Target lattice parameter b of Ni2SiGe (P2_1/m): search over the pressure

At which pressure does Ni2SiGe (P2_1/m) reach a lattice parameter b of 3.3574 Å, within 0.0020 Å? This is answered with RPBE calculations in SIESTA. Only the settings 0, 2, 4, 6 and 8 GPa are available for calculation.

The search starts at 0 GPa, which gives 3.4070 Å. The search has so far given a value that is too high. We used the fact that pressure usually shortens the lattice parameters to choose the next setting. That setting is 2 GPa. The result is 3.4041 Å. The last step went the right way but not far enough. The next run, further on at 4 GPa, gives 3.3961 Å.

The target has not yet been reached in this direction. The next run is at 6 GPa and gives 3.3851 Å. The direction was right, but the step was short. At 8 GPa, further on, the result is 3.3580 Å. The deviation from 3.3574 Å is within the tolerance. In total, the search took five runs.